Elastic constant C12 of crystals of space group P-43m that contain germanium: search for a set value

Target: an elastic constant C12 of 64 GPa within 3 GPa. Candidates: 9 crystals of space group P-43m that contain germanium. Calculations: PBEsol, GPAW 26.7.0, one at a time.

Formation energy of the candidates, from earlier calculations:

| candidate | formation energy (eV/atom) |
|---|---|
| TaSi3Ge4 | 0.43 |
| Ba4GeBr4 | -1.56 |
| Si3Ge5 | 0.02 |
| Ge3C5 | 0.68 |
| Ca4GeBr4 | -1.42 |
| Ge5C3 | 0.60 |
| TiSi3Ge4 | 0.25 |
| Ge5Sn3 | 0.04 |
| Ge7C | 0.30 |

Earlier results for crystals of space group P-43m that contain germanium show that those with a higher formation energy mostly have a higher elastic constant C12. This guides the choice among the candidates.

The first candidate is Si3Ge5. Its elastic constant C12: 52 GPa.

Since the last result is too low, the next candidate has a higher formation energy: Ge7C, at 0.30 eV/atom, giving 59 GPa.

Linear estimate from the last two results: formation energy about 0.50 eV/atom. Closest remaining candidate: TaSi3Ge4, at 0.43 eV/atom. Result: 66 GPa.

This meets the target of 64 GPa, so the search ends with this crystal.